Screening crystals of space group I4/mmm for a target minimum direct gap

Among 11 crystals of space group I4/mmm, we look for one with a minimum direct gap of 0.71 eV, within 0.05 eV. The minimum direct gap is calculated with PBE+D3(BJ) in GPAW for one candidate after another. Earlier calculations have already provided the formation energy for all candidates. They are collected in the following table.

```
candidate   formation energy (eV/atom)
Cs2Na2Br2O                     -1.4642
Cs2RbI3                        -1.7931
Rb2Na2Br2O                     -1.4805
Ca2ZnN2                        -0.7784
Ca2ZnAs2                       -0.7853
Ca4PI5                         -1.7055
K2Na2Br2O                      -1.5351
Na2Tl2Br2O                     -1.0532
Ca4AsI5                        -1.7054
Ca4BiI5                        -1.6095
Ca4SbI5                        -1.6536
```

Earlier results for crystals of space group I4/mmm show that those with a higher formation energy mostly have a smaller minimum direct gap. We use this to guide the choice. First we calculate Ca4BiI5 and find 1.69 eV. The value lies above the target. Moving to a higher formation energy, we calculate Na2Tl2Br2O, whose formation energy is -1.0532 eV/atom, and get 0.70 eV. That is close enough to the target of 0.71 eV, so this crystal is our answer.